The goal is a density of states near the Fermi level of 0.43 states/eV per atom, within 0.01 states/eV per atom, among 8 crystals that contain platinum. Each candidate is calculated in turn, using PBE in CP2K.

Earlier calculations give the mean nearest-neighbour distance of each candidate, listed below.

```
candidate,mean nearest-neighbour distance (Å)
KYPt2P2 (Pmm2),2.6142
PtGe (CsCl type),2.7683
Zn2Pt (antifluorite),2.5913
Pd5PtSi3 (Amm2),2.4715
CuPt (CsCl type),2.6231
Ni3PtSi4 (Amm2),2.3612
Al4Ni2PtRu (R-3m),2.5401
AlGaPdPt (P4mm),2.6671
```

Earlier results for crystals that contain platinum show that those with a larger mean nearest-neighbour distance mostly have a higher density of states near the Fermi level. This guides the choice of candidates. A first run on Pd5PtSi3 yields 0.21 states/eV per atom. The value lies below the target. Next is Zn2Pt, whose mean nearest-neighbour distance of 2.5913 Å is larger, and it gives 0.29 states/eV per atom. Too low. Moving to a larger mean nearest-neighbour distance, we try AlGaPdPt (2.6671 Å) and get 0.39 states/eV per atom. Below target, so we choose a larger mean nearest-neighbour distance. PtGe (2.7683 Å) gives 0.51 states/eV per atom. The search ends without a match. Going by the results so far and the rule that guided the search, the wanted crystal should have a mean nearest-neighbour distance between 2.6671 Å and 2.7683 Å, but none of the untried candidates falls in that range. The closest result came from AlGaPdPt, at 0.39 states/eV per atom.